Which of 16 crystals that contain arsenic has a volume per atom of 17.748 Å³ within 0.500 Å³? Volume per atom is calculated one candidate at a time with PBE+D3(BJ) in CP2K 2026.2. Candidates and their known mean atomic mass:

| candidate | mean atomic mass (u) |
|---|---|
| B4Sb3As (Amm2) | 60.4 |
| CdGeAs2 (I-42d) | 83.7 |
| ZnGeAs2 (R3m) | 72.0 |
| InBSbAs (R3m) | 80.6 |
| AlAuPbAs2 (Pmmm) | 116.2 |
| Ga4SbAs2P (I-42m) | 72.7 |
| Ga3In2Bi2As3 (R3m) | 108.2 |
| AlIn4B3Sb4As4 (Imm2) | 81.6 |
| In2AsP (R3m) | 83.9 |
| GaIn4Sb3As2 (Cm) | 104.4 |
| AlInTlAs3 (Cm) | 95.2 |
| AlAs (NiAs type) | 51.0 |
| Al3Ga3SbAs5 (Cm) | 65.5 |
| Ca4AsPI2 (C2/m) | 65.0 |
| Cu2AsBr (P3m1) | 70.5 |
| Al2GaAsP2 (P3m1) | 43.4 |

The search is guided by earlier results for crystals that contain arsenic: where the mean atomic mass is higher, the volume per atom is mostly larger as well.

Candidate 1 is Ga3In2Bi2As3, with a volume per atom of 28.931 Å³.

Above the target, so a lower mean atomic mass is tried next. AlAs, at 51.0 u, gives 17.916 Å³.

Close enough to 17.748 Å³, so this is the crystal sought.